## Search over pressure for a wanted Fermi velocity in TaPtIrW (Pmm2)

Runs with PBE in ABINIT 10.8.3 are to find the pressure at which the Fermi velocity of TaPtIrW (Pmm2) is 4.07 ×10⁵ m/s, within 0.01 ×10⁵ m/s. Runs are possible only at 0, 4, 8 and 12 GPa.

Start at 4 GPa, giving 4.14 ×10⁵ m/s. Above target, direction unknown. Second run at 0 GPa: 4.06 ×10⁵ m/s. This is within tolerance, and the search ends after two runs.